The volume per atom of HgTe (wurtzite) was calculated with SevenNet 0.13.0 at the SevenNet-l3i5 level for several values of the biaxial strain in the (11-20) plane, until a value of 37.24 Å³ was reached within 0.09 Å³. No runs are possible at settings other than -1.2, 0, +1.2 and +2.4 %.

At 0 %, a value of 37.01 Å³ was obtained. The value obtained so far was too low. Since stretching a crystal usually gives it more volume, the search moved to +2.4 %, which gave 37.95 Å³. With the target between the values obtained at 0 % and +2.4 %, the setting +1.2 % was tried next, giving 37.46 Å³. The target of 37.24 Å³ falls between the results obtained with 0 % and +1.2 %, which are neighbouring settings, yet neither result lies within the tolerance. The nearer value, 37.46 Å³, corresponds to +1.2 %. An estimate of approximately +0.6 % is obtained by linear interpolation.